# Finding the biaxial strain in the (001) plane that gives MgCd2SnO4 (Pmm2) its target band gap

This part of the work searches over biaxial strain in the (001) plane for MgCd2SnO4 (Pmm2) until its band gap matches 0.800 eV to within 0.007 eV, using PBE calculations in VASP. We can carry out the calculations at -1.6, -0.8, 0, +0.8 and +1.6 %, and at no other settings.

First up is the run at -0.8 %, which gives 0.838 eV.

Since the value is too high and one run can't show the direction, we checked -1.6 % as well, which gives 0.800 eV.

We are now within the tolerance of the target, so no further runs are needed. In total the search took two runs.